The question was which of 13 crystals that contain vanadium had a shear modulus of 83.4 GPa, within 5.0 GPa. We calculated the shear modulus one candidate at a time, with PET-OMat-S in UPET. The formation energy of every candidate was already known from earlier calculations. Here they are.

| candidate | formation energy (eV/atom) |
|---|---|
| TaV2Ge6 (C222) | -0.1730 |
| ZrTi4V2N7 (R3m) | -1.5409 |
| Zr2VCo3Si3 (Amm2) | -0.7085 |
| VWSi2Ge2 (Amm2) | -0.1693 |
| Ti2VSiC4 (P3m1) | -0.0800 |
| NbVN2 (Imm2) | -1.1360 |
| V2Zn5In (C222) | 0.1557 |
| VWGe4 (Pmc2_1) | -0.0317 |
| TiVCr4C4 (C2/m) | -0.3044 |
| VCoNi3Mo (C2) | -0.1192 |
| VW3Si7Ge (Cm) | -0.3083 |
| VFe2N3 (P-3m1) | -0.2067 |
| ScVHg (I4mm) | 0.1088 |

Earlier results for crystals that contain vanadium showed a pattern. Those with a higher formation energy mostly had a lower shear modulus. This guided the choice. TiVCr4C4 was calculated first. The shear modulus was 50.7 GPa. The value fell short, so we moved to a lower formation energy. Zr2VCo3Si3, at -0.7085 eV/atom, gave 87.1 GPa. This was the crystal we were looking for. The search stopped.